### Finding the biaxial strain in the (100) plane that sets the band gap of CsLuS2O8 (C2/m)

Goal: find the biaxial strain in the (100) plane that gives CsLuS2O8 (C2/m) a band gap of 5.565 eV, to within 0.007 eV. Each run is a PBE calculation in Quantum ESPRESSO 7.5. We can only run the calculations at 0, +0.5, +1 and +1.5 %.

A first calculation at 0 % returns 5.638 eV. After a first run at the end of the range that came out too high, only one direction is left. +0.5 % gives 5.610 eV.

A linear estimate from the last two runs points to about +1.30 %. We run the nearest setting, +1.5 %, and get 5.545 eV. From the last two runs, a straight line hits the target at roughly +1.19 %. At +1 %, the closest setting, the result is 5.579 eV. Neighbouring settings +1 % and +1.5 % bracket the target of 5.565 eV. Neither result is close enough. The nearer one is +1 %, with 5.579 eV. A straight line between them meets the target at about +1.21 %.